Among 11 films that contain germanium, I want the one whose work function comes to 4.4 eV within 0.1 eV. The work function is calculated with PBEsol in VASP 6.6.1, candidate by candidate.

Earlier calculations give the following mean nearest-neighbour distance for the candidates:

```
candidate            crystal structure                     film  mean nearest-neighbour distance (Å)
WMoSi3Ge(110)                     P4mm                    6.8 Å                                2.531
GeC3N4(010)                          –  11 Å, Ge at the surface                                1.490
CoNiSiGe(100)                     P2_1                    4.5 Å                                2.326
TaGe2Sb(11-20)                     R3m                    5.5 Å                                2.634
CoCuSiGe(010)                   Pmc2_1                   17.2 Å                                2.307
WMoSi2Ge2(110)                    C2/m                    9.0 Å                                2.570
Ca2Pd2Ge(100)                     Fdd2                    9.9 Å                                2.652
Ti3AlGaGe(100)                       –   8 Å, Ge at the surface                                2.751
NiPtSiGe(010)                   P2_1/m                    7.1 Å                                2.312
NbGe2(0001)                     P6_222                    6.8 Å                                2.669
Sr5Zn2Si5Ge3(11-20)                  –  11 Å, Zn at the surface                                2.676
```

Among films that contain germanium, a larger mean nearest-neighbour distance has mostly gone with a smaller work function in earlier results, so I let the mean nearest-neighbour distance guide my choice.

First candidate: NiPtSiGe(010). Its work function comes out as 4.8 eV. Too high. I switch to a larger mean nearest-neighbour distance, choosing WMoSi2Ge2(110) at 2.570 Å: 5.0 eV. For WMoSi2Ge2(110) the value went the wrong way despite its mean nearest-neighbour distance, so the rule of thumb does not hold every time. The search continues. Since the value is too high, I pick Sr5Zn2Si5Ge3(11-20), whose mean nearest-neighbour distance is larger at 2.676 Å. Result: 3.4 eV. A straight line through the last two results puts the target at a mean nearest-neighbour distance of about 2.610 Å. Of the candidates left, TaGe2Sb(11-20) is nearest (2.634 Å), and it gives 4.4 eV. This crystal meets the target of 4.4 eV, and the search is over.